Using UPET with PET-MAD-S 1.6, we change the share of Sn replaced by Pb for Sn (I4_1/amd) until its lattice parameter a lies within 0.020 Å of 6.225 Å. Runs can be done only at 0, 25, 50, 75 and 100 %.

Starting point: 25 %, giving 5.983 Å.

Since one run cannot tell which way raises the value, the next run is at 75 %, giving 6.159 Å.

The linear estimate from the last two runs is about 94 %, so the next run is at 100 %, the closest available setting: 6.233 Å.

The result is close enough to 6.225 Å, and the search ends here.